**Finding the right biaxial strain in the (001) plane for a chosen strain normal to the plane in TiMoN (I-4m2)**

At which biaxial strain in the (001) plane does the strain normal to the plane of TiMoN (I-4m2) reach −1.8 %, give or take 0.2 %? Calculations with PBE in VASP can answer that. Runs are possible at -1.6, -0.8, +0.8 and +1.6 %, and at no other settings.

A first calculation at −1.6 % yields 2.0 %. The value so far is too high. Since a crystal that is stretched in a plane usually gets thinner across it, the next setting to try is −0.8 %, which gives 0.9 %.

Drawing a straight line through the last two results puts the target near +1.16 %. We take +0.8 %, the closest setting on offer, and get −0.8 %. The linear estimate from the last two runs is about +1.74 %. The nearest setting to that is +1.6 %, and the run there gives −1.7 %. This is close enough to the target of −1.8 %, and the search stops.